# Search among crystals of space group R32 for a given mean nearest-neighbour distance

Which of these 12 crystals of space group R32 reaches a mean nearest-neighbour distance of 1.98 Å within 0.02 Å? Running them in turn with SCAN in VASP. Table of candidates with their known mean atomic mass:

| candidate | mean atomic mass (u) |
|---|---|
| Mg3Zn3Se4O2 | 51 |
| TaW2N3 | 98 |
| CaZrAl2O6 | 28 |
| TaMo2N3 | 69 |
| TaV2N3 | 54 |
| LaLuAl2O6 | 46 |
| LuYAl2O6 | 41 |
| SrZrAl2O6 | 33 |
| MgAl2SnO6 | 29 |
| SiO2 | 20 |
| RbZn2BO3F2 | 35 |
| RbZn2BCl2O3 | 38 |

Among crystals of space group R32, earlier results link a higher mean atomic mass to a larger mean nearest-neighbour distance in most cases. The choice follows this.

1. First calculation, Mg3Zn3Se4O2: 2.26 Å.
2. Over target, so lower mean atomic mass next. Candidate SiO2, mean atomic mass 20 u. Result: 1.61 Å.
3. Linear estimate for mean atomic mass: 38 u. RbZn2BCl2O3 is closest among those left, with 38 u. Value 1.91 Å.
4. Linear estimate: mean atomic mass near 42 u. Nearest remaining candidate is LuYAl2O6, at 41 u. Got 1.94 Å.
5. Under target, so higher mean atomic mass next. Candidate LaLuAl2O6, mean atomic mass 46 u. Result: 1.98 Å.

This is the one. We stop here.